Among 14 point defects in crystals that contain sulfur, we look for one with a change in volume per atom of 2.498 %, within 0.300 %. The change in volume per atom is calculated with rev-vdW-DF2 in VASP for one candidate after another.

Earlier calculations give the following values of distance to the site's neighbours for the candidates.

```
candidate	crystal structure	defect	mean distance to neighbours (Å)
Mo2Te2SeS	P3m1	Bi-doped, cell of 24 atoms	3.1085
Ga2In2Te3S	P3m1	Zn-doped, cell of 32 atoms	2.6467
WMoSe3S	P3m1	N-doped, cell of 24 atoms	2.0053
GeSnS4	P-3m1	Sb-doped, cell of 24 atoms	2.8123
Sb2S3	C2/m	Pb-doped, cell of 30 atoms	2.7714
W2TeS3	P3m1	P-doped, cell of 24 atoms	2.4475
SnSeS	P3m1	20% P	2.4956
W4Se5S3	P3m1	11.1% As	2.5469
NbSeS	P-3m1	W-doped, cell of 24 atoms	2.4991
Cu2ZnSnS4	I-4	25% I	2.9083
ZnPbS2	P6_3mc	Bi-doped, cell of 32 atoms	2.6626
MoTeS	Cm	12.5% Bi	2.9424
Mo2TeSeS2	P3m1	P-doped, cell of 24 atoms	2.4544
Sn2SeS3	P3m1	Cl-doped, cell of 36 atoms	2.7919
```

Earlier results for point defects in crystals that contain sulfur show that those with a larger distance to the site's neighbours mostly have a larger change in volume per atom. We use this to guide the choice. The first candidate is Pb-doped Sb2S3, and its change in volume per atom comes out as -0.241 %. The value lies below the target. Moving to a larger distance to the site's neighbours, we calculate MoTeS with 12.5% Bi, whose distance to the site's neighbours is 2.9424 Å, and get 3.828 %. A linear estimate from the last two results points to a distance to the site's neighbours of about 2.8865 Å. Of those left, Cu2ZnSnS4 with 25% I is nearest at 2.9083 Å. It gives 14.616 %. Here the rule of thumb fails: the result for Cu2ZnSnS4 with 25% I moved away from the target. The distance to the site's neighbours alone does not fix the outcome, and we keep searching. Since we are above the target, we choose a crystal with a smaller distance to the site's neighbours. Cl-doped Sn2SeS3, at 2.7919 Å, gives 0.309 %. The last two results, joined by a straight line, reach the target at a distance to the site's neighbours of roughly 2.8097 Å. Sb-doped GeSnS4, with 2.8123 Å, is the nearest candidate left, and its result is 2.636 %. This is the crystal we were looking for, and the search ends here after five runs.